**Search over biaxial strain in the plane normal to [001] for a given width of the top valence band of BaAg2GeS4 (I-42m)**

For BaAg2GeS4 (I-42m), the biaxial strain in the plane normal to [001] is sought at which the width of the top valence band equals 1.36 eV within 0.01 eV. The search uses PBE as implemented in the unnamed plane-wave code. Calculations can be run only at the following settings: 0, +0.75, +1.5, +2.25 and +3 %.

A first calculation at 0 % returns 1.29 eV. The first run was made at one end of the range of settings, and its value came out too low. Only settings on one side of it therefore remain, so +0.75 % was run next, giving 1.35 eV. With this the target of 1.36 eV is met to within tolerance, and no further runs are needed.